## Films with (11-20) faces: a search on surface energy

There are 12 films with (11-20) faces to choose from. We want one whose surface energy is 2.8 J/m², to within 0.1 J/m². The surface energy is calculated for each candidate in turn, with Quantum ESPRESSO 7.5 at the PBEsol level. Earlier calculations give the mean nearest-neighbour distance of each candidate. The table below lists them.

```
candidate	crystal structure	film	mean nearest-neighbour distance (Å)
PdSe(11-20)	NiAs type	7.6 Å	2.53
ZrHfN2(11-20)	P-6m2	4.7 Å	2.10
SnPb(11-20)	R-3m	5.1 Å	3.21
Ba2N(11-20)	R-3m	5.9 Å	2.48
WN(11-20)	WC type	11.4 Å	2.13
Pb2SeS(11-20)	P3m1	6.3 Å	2.68
Y2C(11-20)	R-3m	5.3 Å	2.30
Hg2AsI(11-20)	R3m	9.0 Å	2.59
Mg4InSb(11-20)	R-3m	9.5 Å	2.82
Al2Co(11-20)	CdI2 type	4.1 Å	2.37
In5As2P3(11-20)	R3m	6.3 Å	2.55
MgCd2AsP(11-20)	P3m1	8.4 Å	2.62
```

In earlier results for films with (11-20) faces, candidates whose mean nearest-neighbour distance is larger mostly have a surface energy that is lower. We rely on this when choosing.

1. Candidate 1 is SnPb(11-20). It gives 0.4 J/m².
2. The value falls short. Al2Co(11-20) has a smaller mean nearest-neighbour distance, namely 2.37 Å. We calculate it and get 1.8 J/m².
3. The result is below the target. The next candidate should have a smaller mean nearest-neighbour distance. We take ZrHfN2(11-20), whose mean nearest-neighbour distance is 2.10 Å, and get 2.8 J/m².

This crystal meets the target of 2.8 J/m² within the tolerance. We stop here, after three runs.